The aim is to find, among 10 crystals that contain tin, one whose minimum direct gap comes to 4.013 eV, within 0.100 eV. I ran HSE06 in VASP for one candidate at a time. I took the crystal structures as relaxed with PBEsol and did not relax them again.

I already had the mean atomic mass of each candidate. The list follows.

\begin{tabular}{lrr}
\hline
candidate & structure & mean atomic mass (u) \\
\hline
HfSn3Se2S6 & C2 & 73.7 \\
HfSn3O8 & C222 & 55.2 \\
Ba2SnPbO6 & Fm-3m & 69.7 \\
SnPb4TeS4 & R3m & 120.3 \\
SnSiO4 & Cmmm & 35.1 \\
Hf3SnO8 & I-42m & 65.2 \\
Si2GeSn & P-4m2 & 61.9 \\
TiSn3Se2S6 & C2 & 62.9 \\
CdSnO3 & R-3 & 55.8 \\
CsLaSn2O6 & I-42m & 60.5 \\
\hline
\end{tabular}

The choice of candidates follows earlier results for crystals that contain tin: there, those whose mean atomic mass is higher mostly have a minimum direct gap that is smaller.

First I calculated SnPb4TeS4 and got 0.569 eV.

To bring the value up, I turned to a crystal with a lower mean atomic mass. That was HfSn3Se2S6, at 73.7 u, which gave 1.026 eV.

Since the result was too low, the next candidate needed a lower mean atomic mass. I chose SnSiO4, with 35.1 u, and got 4.024 eV.

With this result within the tolerance, the search is over after three runs, and this is the crystal I was after.